### Picking one of the crystals of three elements by its maximum zone-centre phonon frequency without LO shift

Here the question is which crystal among 10 crystals of three elements reaches a maximum zone-centre phonon frequency without LO shift of 439.54 cm⁻¹, within 30.00 cm⁻¹. We calculate the maximum zone-centre phonon frequency without LO shift candidate by candidate with PBE in VASP 6.6.1. The following table shows the mean nearest-neighbour distance for each candidate, as obtained in earlier calculations.

| candidate | mean nearest-neighbour distance (Å) |
|---|---|
| MgCdF4 (Cmmm) | 2.06 |
| La2Se2S (P-6m2) | 2.92 |
| MgSiO3 (R32) | 1.86 |
| GaInP2 (P-4m2) | 2.45 |
| Li6CdCl8 (Fm-3m) | 2.62 |
| AlBO3 (R-3c) | 1.50 |
| ZrWSi2 (P-6m2) | 2.47 |
| ScNbO4 (P-4m2) | 2.01 |
| AuPtSn2 (P-3m1) | 2.78 |
| SrSnBi2 (I4/mmm) | 3.49 |

Among crystals of three elements, earlier results show that the maximum zone-centre phonon frequency without LO shift is mostly lower when the mean nearest-neighbour distance is larger, which gives us a sensible order in which to test the candidates.

We begin the search with ScNbO4, obtaining a maximum zone-centre phonon frequency without LO shift of 635.89 cm⁻¹.

Too high. A crystal with a larger mean nearest-neighbour distance should bring us closer, so we try ZrWSi2 with 2.47 Å, which gives 449.58 cm⁻¹.

This crystal is therefore the one we were looking for, and the search ends here.